## Searching crystals of space group Pm for a target maximum zone-centre phonon frequency without LO shift

Which of 16 crystals of space group Pm has a maximum zone-centre phonon frequency without LO shift of 435 cm⁻¹, within 40 cm⁻¹? The maximum zone-centre phonon frequency without LO shift is calculated for one candidate at a time with PET-MAD-S 1.6 in UPET. Previous calculations supply the following values of mean nearest-neighbour distance:

<table>
<tr><th>candidate</th><th>mean nearest-neighbour distance (Å)</th></tr>
<tr><td>Si3GeSnC3</td><td>1.937</td></tr>
<tr><td>SiSnPb</td><td>2.619</td></tr>
<tr><td>Zn4TeSe2S</td><td>2.422</td></tr>
<tr><td>Si2GeSn</td><td>2.433</td></tr>
<tr><td>Pt8Si5Ge3</td><td>2.443</td></tr>
<tr><td>Si4GeSnN8</td><td>1.764</td></tr>
<tr><td>K2TaNbO6</td><td>2.083</td></tr>
<tr><td>ZrHfAs2P2</td><td>2.637</td></tr>
<tr><td>B8PN7</td><td>1.577</td></tr>
<tr><td>Si2Pb3C3</td><td>1.945</td></tr>
<tr><td>Al6Cu3Pt</td><td>2.463</td></tr>
<tr><td>NbMo3As4</td><td>2.535</td></tr>
<tr><td>Al2Ga2SbN3</td><td>1.972</td></tr>
<tr><td>ZrSi2Ge3N8</td><td>1.790</td></tr>
<tr><td>Si7Ge</td><td>2.360</td></tr>
<tr><td>Al2GaInSb4</td><td>2.683</td></tr>
</table>

For crystals of space group Pm, previous calculations show a trend: as the mean nearest-neighbour distance rises, the maximum zone-centre phonon frequency without LO shift mostly falls. A larger mean nearest-neighbour distance therefore suggests a lower maximum zone-centre phonon frequency without LO shift.

1. First comes Al6Cu3Pt, whose maximum zone-centre phonon frequency without LO shift is 393 cm⁻¹.
2. The last value is too low. A smaller mean nearest-neighbour distance points to Si2GeSn, at 2.433 Å, which gives 457 cm⁻¹.

That settles the search: this crystal is the one wanted.